This part of the data set records a search for the biaxial strain in the (001) plane that brings the band gap of HfTiO4 (Cmmm) to 2.21 eV, to within 0.01 eV, using calculations with PBEsol in GPAW. Because runs are possible only at -1.6, -0.8, 0, +0.8 and +1.6 %, any setting outside this list lies beyond what the data set can address.

At 0 %, the starting point, the calculation yields 2.14 eV. This is too low, and a single run does not show which way to move, so a second run is made at −1.6 %, which gives 2.21 eV. This is within the tolerance of the target, so the search ended here after two runs.